I wanted to find the biaxial strain in its plane at which ZrSn3S8 (single layer) had a minimum direct gap of 1.39 eV, to within 0.01 eV, and ran rSCAN calculations in GPAW to find it. I used structures that had been relaxed beforehand with r2SCAN. I was limited to runs at -2.4, -1.2, 0, +1.2 and +2.4 %, so no intermediate settings were tried.

My first run was at 0 %. It gave 1.54 eV.

Too high, and one point was not enough to know the direction. A second run at +2.4 % gave 1.39 eV.

The result was within the tolerance, which ended the search after two runs.